The share of Ge replaced by As at which Si3Ge4Sn (Pmm2) reaches a given distance to the site's neighbours

For Si3Ge4Sn (Pmm2), the question is which share of Ge replaced by As brings the distance to the site's neighbours to 2.530 Å, within 0.004 Å. Runs with PBE in CP2K 2026.2 settle it. We are restricted to the settings 0, 6.25, 12.5 and 25 %, since these are the only ones for which calculations can be run.

Starting at 25 %, we find 2.606 Å. A value that is too high at the very edge of the range leaves only one side to search. Of the settings on that side, 6.25 % comes next. It gives 2.585 Å. We moved the right way, though not far enough, and so continue to 0 %, which yields 2.529 Å. This lies within the tolerance of the target, so the search ends after three runs.